# Setting the strain normal to the plane of MnFeCoPt (Pmmm) by varying the biaxial strain in the (100) plane

Which biaxial strain in the (100) plane gives MnFeCoPt (Pmmm) a strain normal to the plane of -0.50 %, allowing 0.10 %? The answer comes from calculations with PBE, run in VASP. Runs can only be done at -1, -0.5, +0.5 and +1 %. Nothing in between is available.

A first run at -0.5 % gives a value of 0.47 %.

The value so far is too high. Since a crystal that is stretched in a plane usually gets thinner across it, the next run moves to +1 %, which gives -0.96 %.

A straight line through the two latest runs crosses the target at about +0.52 %. The run at +0.5 %, nearest to this, gives -0.48 %.

The target of -0.50 % is met within the tolerance, and the search finishes after three runs.